**Picking one of the crystals of space group Fm-3m by its degree of spin polarisation near the Fermi level**

Among 10 crystals of space group Fm-3m, which one reaches a degree of spin polarisation near the Fermi level of 96.9 %, within 3.0 %? We calculate the degree of spin polarisation near the Fermi level with PBEsol in GPAW, candidate by candidate.

Each candidate's mean atomic mass is known in advance, as follows:

```
candidate  mean atomic mass (u)
TaFe3                        87
HfTiCl6                      55
Ba2FePbO6                    63
AlFeBi2O6                    60
FeIr7                       175
La2TiCuO6                    49
Fe3Ni                        57
Ba2ZrRuO6                    56
Ba2TaRuO6                    65
La2VMnS6                     58
```

The trend holds within crystals of space group Fm-3m. Earlier results link a higher mean atomic mass to a lower degree of spin polarisation near the Fermi level in most cases. So the mean atomic mass guides the choice.

The search begins with Ba2ZrRuO6, which gives 88.3 %. Below the target, so we move to a lower mean atomic mass. La2TiCuO6 (49 u) yields 95.8 %. This is the crystal we were looking for. Its result matches the target, 96.9 %.